Question: which of 12 films that contain magnesium has a work function of 4.43 eV, within 0.05 eV? The work function is calculated one candidate at a time with r2SCAN in the unnamed code. From earlier calculations, the mean nearest-neighbour distance of each candidate is known:

```
candidate          crystal structure    film  mean nearest-neighbour distance (Å)
MgPd2Pt5(100)                 I4/mmm   3.9 Å                                 2.66
Mg3ZnIn2(010)                  P-62m   5.0 Å                                 2.94
MgIn3(100)                    I4/mmm   6.9 Å                                 3.18
MgNbPt2(110)                  P4/mmm   6.1 Å                                 2.76
MgNb2S4(100)                    Pnnm   8.6 Å                                 2.45
Mg2Ge(311)              antifluorite   5.8 Å                                 2.56
MgHgS2(110)                   P4/mmm   8.1 Å                                 2.63
BaMgAgGe2(100)                 I-4m2   4.5 Å                                 2.73
MgGa2SiN4(100)                 I-42m   4.5 Å                                 1.81
Li2Mg4CoAu(11-20)               R-3m  11.3 Å                                 2.67
MgTi(110)                  CsCl type  11.8 Å                                 2.86
Mg2Si(311)              antifluorite   5.7 Å                                 2.53
```

Earlier results for films that contain magnesium show that those with a larger mean nearest-neighbour distance mostly have a smaller work function. This guides the choice of the next candidate. Run 1, MgGa2SiN4(100): 5.80 eV. The result is too high. Moving to a larger mean nearest-neighbour distance, MgNb2S4(100) at 2.45 Å gives 4.41 eV. This crystal is the one that was looked for, and the search ends.